We look for a crystal among 10 crystals of space group I-4 with a minimum direct gap of 4.8 eV, to within 0.2 eV. Each run covers one candidate, with LDA in GPAW.

For each candidate, the formation energy from earlier calculations is listed below.

| candidate | formation energy (eV/atom) |
|---|---|
| LiAl2AgSe4 | -0.8296 |
| AgAuHgSiS4 | -0.3474 |
| YInAg2Te4 | -0.4212 |
| SiGeO4 | -2.4166 |
| HfHg2Se4 | -0.5093 |
| ZnGa2Te4 | -0.3332 |
| AlPO4 | -2.8837 |
| Al2HgTe4 | -0.3585 |
| YInAg2S4 | -0.8596 |
| YInAg2Se4 | -0.6560 |

The choice is guided by earlier results for crystals of space group I-4: there, a higher formation energy mostly means a smaller minimum direct gap.

1. The first calculation, for LiAl2AgSe4, gives 2.0 eV.
2. The result is below the target, so the next candidate has a lower formation energy. AlPO4, at -2.8837 eV/atom, gives 5.7 eV.
3. The last two results, joined by a straight line, point to a formation energy near -2.3841 eV/atom. Among those left, SiGeO4 at -2.4166 eV/atom is closest, and it gives 4.8 eV.

This crystal fits the target within tolerance, so the search stops here.